For La3Sc2N5 (C2/m), the question is which pressure gives a density of 6.388 g/cm³ within 0.010 g/cm³. It is answered with MACE-MPA-0+D3(BJ) calculations, run in MACE 0.3.16. The choice is limited to 0, 1.5, 3 and 6 GPa, since these are the only settings at which runs can be made.

At 0 GPa, the first run yields 6.282 g/cm³.

Here the value is too low, and pressure raises the density. This points to 3 GPa as the next setting, which yields 6.421 g/cm³.

With the target between the results at 0 GPa and 3 GPa, the next setting is 1.5 GPa, inside that range. The result is 6.353 g/cm³.

No setting reaches the target of 6.388 g/cm³. The neighbouring settings 1.5 GPa and 3 GPa give results on either side of it, but neither lies within the tolerance. The closer of the two is 3 GPa, with 6.421 g/cm³. A straight line between the two results crosses the target at about 2.3 GPa.